Using AM05 in SIESTA, the Fermi velocity is calculated candidate by candidate until one of the 12 crystals with the bcc structure comes within 0.4 ×10⁵ m/s of 5.7 ×10⁵ m/s.

The table below lists the mean nearest-neighbour distance of each candidate, taken from earlier calculations.

| candidate | mean nearest-neighbour distance (Å) |
|---|---|
| Li | 2.97 |
| Ag | 2.81 |
| Mg | 3.08 |
| Ta | 2.84 |
| Pd | 2.66 |
| Cr | 2.44 |
| Nb | 2.84 |
| Na | 3.63 |
| Au | 2.81 |
| Ti | 2.79 |
| W | 2.73 |
| In | 3.25 |

Among crystals with the bcc structure, a larger mean nearest-neighbour distance has mostly gone with a higher Fermi velocity in earlier results, and the search uses this as a guide.

The first candidate is Na, and its Fermi velocity comes out as 11.3 ×10⁵ m/s. That is too high, so a crystal with a smaller mean nearest-neighbour distance comes next: In, with 3.25 Å. It gives 15.2 ×10⁵ m/s. The result for In moved away from the target, against the rule of thumb, so mean nearest-neighbour distance is not all that counts. The search goes on. Since the value is above the target, a candidate with a smaller mean nearest-neighbour distance is chosen: Cr, at 2.44 Å. Its result is 5.5 ×10⁵ m/s. The search ends here, since this crystal meets the target of 5.7 ×10⁵ m/s.